The aim of this search is to find the strain along [11-20] under uniaxial stress at which the density of GaIn5N6 (P3m1) reaches 6.609 g/cm³, within 0.005 g/cm³. Each setting is checked by a calculation with PET-OMat-S in UPET 0.3.1. No runs can be made between the listed settings, which are -3, -2, -1 and 0 %.

The first run, at −3 %, gives 6.640 g/cm³. The value obtained so far is too high. Because stretching a crystal usually lowers its density, the search moves to −2 %, which gives 6.608 g/cm³. With this, the target of 6.609 g/cm³ is met within the tolerance, and no further runs are needed. Interpolation between the runs gives about −2.03 % as the setting for exactly 6.609 g/cm³.